Among 11 crystals that contain nitrogen, the search looks for one with a mean nearest-neighbour distance of 1.22 Å, within 0.04 Å. Each candidate is calculated separately with rVV10 in the unnamed code. Each candidate's mean atomic mass is available in advance and appears in the table below.

```
candidate,mean atomic mass (u)
WBrN (P-6m2),92.58
AlN (zinc blende),20.49
SiH22C16Br6N2F2 (P-1),16.08
Al2B2AsN3 (P-6m2),24.07
TeH4CN2 (P2_1/c),21.46
H4CSN2 (P2_1/c),9.51
ZnH10C10N2F4 (P2_1/c),11.10
Al2B2PN3 (P-6m2),18.57
Al3GaSbN3 (P3m1),39.31
AlBSbN (P3m1),43.39
SiPb2N2Cl2 (C2/m),77.34
```

The choice of candidate follows a trend from earlier results for crystals that contain nitrogen: where the mean atomic mass is higher, the mean nearest-neighbour distance is mostly larger as well.

1. The first candidate is Al2B2AsN3, with a mean nearest-neighbour distance of 1.91 Å.
2. The result lies above the target. Next is H4CSN2, whose mean atomic mass of 9.51 u is lower, and the calculation gives 1.15 Å.
3. The linear estimate from the last two results is a mean atomic mass of about 10.85 u. The closest remaining candidate is ZnH10C10N2F4, with 11.10 u. It gives 1.24 Å.

That is within the tolerance, which ends the search with this crystal.